The pressure at which the lattice parameter a of Ge5Te3Se2 (R-3m) attains 4.134 Å, to within 0.002 Å, is to be determined. For this purpose, calculations are carried out with TPSS using VASP. The settings open to calculation are restricted to 0, 0.5, 1, 1.5 and 2 GPa.

A value of 4.147 Å results from the first run, at 0 GPa.

The value obtained so far is too high. Since pressure usually shortens the lattice parameters, the next run is made at 0.5 GPa, which gives 4.135 Å. The deviation from the target of 4.134 Å is within the tolerance, so the search stops here, after two runs in all.